## Matching a set volume per atom within crystals of space group Imm2

We look among 11 crystals of space group Imm2 for one whose volume per atom is 19.048 Å³, to within 0.700 Å³. Each candidate is calculated separately with MACE-MPA-0 in MACE. The table lists the known mean atomic mass of each candidate.

| candidate | mean atomic mass (u) |
|---|---|
| Al3In2Sb4As | 87 |
| Zn3Cd2O5 | 50 |
| GaIn4As3P2 | 82 |
| TaNbCo2Ru2 | 99 |
| Si2Ge2SnC | 55 |
| LaYAl2O6 | 38 |
| Zr3MoN2 | 66 |
| Ta4GeSnC4 | 96 |
| MgZn2O3 | 34 |
| TiVMoN3 | 39 |
| CoTc3 | 87 |

Earlier results on crystals of space group Imm2 link the two properties. Where the mean atomic mass is higher, the volume per atom is mostly larger as well, and this guides which candidate to try.

We start with MgZn2O3, which gives 12.318 Å³. The result is below the target, so we move to a higher mean atomic mass. Si2Ge2SnC has 55 u and gives 19.509 Å³. That settles it. This crystal is the one looked for.